## Candidate search for a given elastic constant C13 among crystals of space group R3m that contain selenium

Which of 8 crystals of space group R3m that contain selenium has an elastic constant C13 of 11.9 GPa, within 0.2 GPa? The elastic constant C13 is calculated with PBE+D3(BJ) in GPAW 26.7.0 for one candidate at a time.

Mean nearest-neighbour distance from earlier calculations, by candidate:

| candidate | mean nearest-neighbour distance (Å) |
|---|---|
| BiSbTe2Se | 2.987 |
| BiAsTe2Se | 2.918 |
| BiSbTeSe2 | 2.903 |
| GaSe | 2.467 |
| InSbTeSe2 | 2.848 |
| SbAsTeSe2 | 2.776 |
| Sb2TeSeS | 2.852 |
| InSbSe3 | 2.764 |

Earlier results for crystals of space group R3m that contain selenium show that those with a larger mean nearest-neighbour distance mostly have a higher elastic constant C13. This guides the choice of candidates.

1. The first candidate is InSbSe3, with an elastic constant C13 of 23.5 GPa.
2. Above target. GaSe, whose mean nearest-neighbour distance is smaller at 2.467 Å, gives 12.0 GPa.

This crystal satisfies the search for 11.9 GPa. Total: two runs.